Calculations with PBE+D3(BJ), performed with VASP, are used to establish at which biaxial strain in the (0001) plane the density of HfVPtTe6 (P3m1) comes to 8.514 g/cm³ within 0.010 g/cm³. The settings open to calculation are restricted to -0.75, 0, +0.75 and +1.5 %.

The search is begun at +0.75 %, where 8.364 g/cm³ is obtained. The value obtained so far is too low. Since stretching a crystal usually lowers its density, the next run is made at 0 %, which gives 8.440 g/cm³. A straight line drawn through the last two points meets the target at about -0.73 %. The next run is carried out at the nearest available setting, -0.75 %, with the result 8.516 g/cm³. The tolerance is thereby met, and no further runs are needed.